Crystals of space group Cm screened for a target minimum direct gap

Among 12 crystals of space group Cm, one is sought with a minimum direct gap of 2.21 eV, within 0.10 eV. Since each minimum direct gap must be calculated with PBE in VASP, the candidates are taken one by one. The volume per atom of each candidate is known from earlier calculations and is listed in the following table.

```
candidate    volume per atom (Å³)
CsKH4SO5                     16.0
Al2GaP3                      20.9
LuIn3O6                      13.9
ZrHf2SiO8                    13.0
CaSiGe2S5                    21.7
AlGa2N3                      11.4
B4SbAsP2                     13.9
MgZn5S6                      20.7
ScIn3O6                      13.4
Mg5Cd5Se8S2                  27.5
HfSnC2                       16.2
Y2In3BP6                     24.1
```

Earlier results for crystals of space group Cm show that those with a larger volume per atom mostly have a smaller minimum direct gap. This guides the choice of the next candidate. The calculation for AlGa2N3, the first candidate, yields 2.42 eV. The result exceeds the target. The next candidate therefore has a larger volume per atom: ZrHf2SiO8 (13.0 Å³), which gives 3.72 eV. For ZrHf2SiO8, the value moved away from the target, contrary to the rule of thumb. Evidently the volume per atom does not decide the outcome alone, and the search goes on. Since the value lies above the target, MgZn5S6 follows, with its larger volume per atom of 20.7 Å³. It yields 2.20 eV. Since this is within the tolerance, this crystal is the one that was looked for.